## Searching crystals that contain nickel for a wanted electron mean free path at 300 K

Here we ask which of 14 crystals that contain nickel comes within 1 nm of an electron mean free path at 300 K of 9 nm. Calculations with r2SCAN in the unnamed code are run for one candidate after another.

For each candidate, the Fermi velocity is already known from earlier calculations. The values are collected in the following table.

| candidate | mean Fermi velocity (×10⁵ m/s) |
|---|---|
| TiNiWMo (F-43m) | 2.75 |
| NiPtMo2 (Pmm2) | 3.54 |
| BeNi (CsCl type) | 4.33 |
| NiTe2 (CdI2 type) | 5.50 |
| NiRu (P4/nmm) | 3.60 |
| TaNi3 (I4/mmm) | 4.50 |
| TaAlNiCu (P4mm) | 4.70 |
| NiRuSi2 (P4mm) | 2.74 |
| Al2NiPt (Heusler) | 8.26 |
| NiI (rock salt) | 5.68 |
| TiAl2Ni (P4/mmm) | 4.17 |
| AlNiCu (P3m1) | 5.19 |
| Al2NiCu (Heusler) | 10.56 |
| AlNi (WC type) | 6.48 |

When choosing among crystals that contain nickel, it helps that a higher Fermi velocity has mostly gone with a longer electron mean free path at 300 K in earlier results for such crystals. We let this guide the search.

The search opens with BeNi, whose calculated electron mean free path at 300 K is 17 nm. Too high. The next candidate should have a lower Fermi velocity, so we pick NiRuSi2, with 2.74 ×10⁵ m/s, and get 8 nm. That makes this crystal the one we wanted, and the search is done.